I looked for one of 12 crystals that contain cobalt with a density of 7.97 g/cm³ within 0.20 g/cm³, calculating the candidates one by one with LDA in VASP 6.6.1. For guidance, the table below gives the known mean atomic mass of each candidate.

```
candidate,structure,mean atomic mass (u)
CoNi3Si8,P4/mmm,38
TiNb2CoCu6,P4mm,67
TiCo6Si2Ge4,P-6m2,58
Mn4CoIr3Si4,Pm,81
FeCo2NiB4,Pm,34
CoCu2Ag3Sn6,P-3m1,102
HfCo6Si2Ge4,P-6m2,68
MnCoNi3Pt3,P-4m2,109
Nb3Co2Cu,P4/mmm,77
CoAg5Sn2,Pmm2,104
CoGeTe2,C2/m,97
Al2CoNi,P4/mmm,43
```

Among crystals that contain cobalt, a higher mean atomic mass usually goes with a higher density, at least in earlier results. That steered which candidates I picked.

The first candidate was CoNi3Si8, with a density of 5.05 g/cm³.

That is too low, so the next candidate had a higher mean atomic mass: HfCo6Si2Ge4, at 68 u. It gave 9.31 g/cm³.

A straight line through the last two results puts the target at a mean atomic mass of about 59 u. Of those left, TiCo6Si2Ge4 comes nearest with 58 u, and it gave 8.08 g/cm³.

So this is the crystal in question, and the search ended after three runs.